The aim is to find the biaxial strain in the (0001) plane at which WMo3S8 (P-6m2) has a density of 5.907 g/cm³ (tolerance 0.010 g/cm³). Calculations were run with PBE+D3(BJ) in the unnamed plane-wave code. The available settings are limited to -1, 0, +1 and +2 %.

Starting at 0 %, the value obtained is 5.811 g/cm³. The current value is too low, and stretching a crystal usually lowers its density. The search therefore continued with -1 %, which produced 5.909 g/cm³. This is within the tolerance of the target, so the search ends here.